Here we search for the shear strain between [001] and [110] that gives MgSe (zinc blende) a band gap of 2.354 eV, to within 0.006 eV. The calculations are done with WC, using FLEUR. The crystal structures used here were relaxed beforehand with a different method, HSE06. We cannot choose any setting we like here. The only ones we can run are 0, +1.12, +2.25 and +3.38 %.

Our first calculation is at 0 %, and the result is 2.466 eV. A value that is too high at an extreme setting narrows the search a good deal: only the settings on one side are left. Following this, we move on to +1.12 %. The calculation gives 2.431 eV.

If we draw a straight line through the last two results, it meets the target at roughly +3.6 %. We take the closest available setting, +3.38 %, and get 2.354 eV. Because this is within the tolerance, the search is finished after three runs.